Suppose we need a crystal with a band gap of 0.23 eV, within 0.05 eV, from a set of 12 crystals that contain indium. Calculations with RPBE in Quantum ESPRESSO 7.5 are done for one candidate after another.

The table below lists the volume per atom of each candidate, taken from earlier calculations.

```
candidate	structure	volume per atom (Å³)
AlGaInSb3	P3m1	33.075
AlInB2N4	P3m1	9.575
AlIn3N4	P3m1	14.894
InAlN2	P3m1	13.444
ScInN2	P4/mmm	12.520
InAs	zinc blende	30.547
Al3InN4	P3m1	12.070
InSb	zinc blende	37.718
Al2GaInN4	P-42m	12.326
InN	wurtzite	16.337
GaInN2	P3m1	14.137
InBi	zinc blende	41.733
```

The choice is guided by a trend seen in earlier results for crystals that contain indium: a larger volume per atom mostly comes with a smaller band gap.

For InAs, the first candidate, the result is 0.00 eV. The result is too low. Following the rule of thumb, we pick InN, which has a smaller volume per atom of 16.337 Å³, and obtain 0.00 eV. Since the result is too low, we move to Al3InN4, whose volume per atom of 12.070 Å³ is smaller. Its result is 1.36 eV. The last two results, taken along a straight line, point to a volume per atom of about 15.615 Å³. Among those left, AlIn3N4 with 14.894 Å³ is nearest, and it gives 0.21 eV. This is the crystal we wanted, and the search ended after four runs.